### Candidates for a target minimum direct gap among crystals that contain bismuth

Candidates: 8 crystals that contain bismuth. The minimum direct gap of each is calculated in turn with rev-vdW-DF2 in VASP 6.6.1 until one reaches 0.287 eV within 0.050 eV. Candidate formation energies from earlier calculations are tabulated below.

\begin{tabular}{lrr}
\hline
candidate & structure & formation energy (eV/atom) \\
\hline
BiSBr & Pmmn & -0.69 \\
Pb2Bi2Se5 & P-3m1 & -0.47 \\
Bi6Te3Se4S2 & P-1 & -0.31 \\
GeBi2Sb2I2 & R-3m & -0.23 \\
Bi2SeO2 & R3m & -0.85 \\
BiSbTe2Se & Cm & -0.22 \\
Sn3Bi6Te11Se & Cm & -0.26 \\
ScBiO3 & P4mm & -2.48 \\
\hline
\end{tabular}

Within crystals that contain bismuth, earlier results link a higher formation energy to a smaller minimum direct gap in most cases. The selection relies on this.

The first candidate is Pb2Bi2Se5, with a minimum direct gap of 0.347 eV. The last value is too high. Moving to a higher formation energy, the next candidate is Bi6Te3Se4S2, with -0.31 eV/atom. It gives 0.691 eV. The rule of thumb fails for Bi6Te3Se4S2, whose result moved away from the target. The formation energy is not the sole influence. Further candidates follow. Since the value exceeds the target, BiSbTe2Se is chosen next for its higher formation energy of -0.22 eV/atom. Result: 0.243 eV. This crystal satisfies the requirement, so no further candidates are checked. Total: three runs.